Using UPET 0.3.1 at the PET-OMat-S level, we search for the pressure at which ZrNb4VN6 (P3m1) attains a volume per atom of 10.733 Å³, to within 0.020 Å³. Runs are available exclusively at 0, 4, 8 and 12 GPa, and no intermediate settings were examined.

A first run is performed at 0 GPa and gives 10.901 Å³.

The present value is too high. Because pressure lowers the volume per atom, the appropriate next setting is 8 GPa, and this yields 10.574 Å³.

A straight line through the last two runs reaches the target at approximately 4.1 GPa. The nearest available setting, 4 GPa, gives 10.728 Å³.

The target is reproduced within the tolerance, and the search terminates at this point.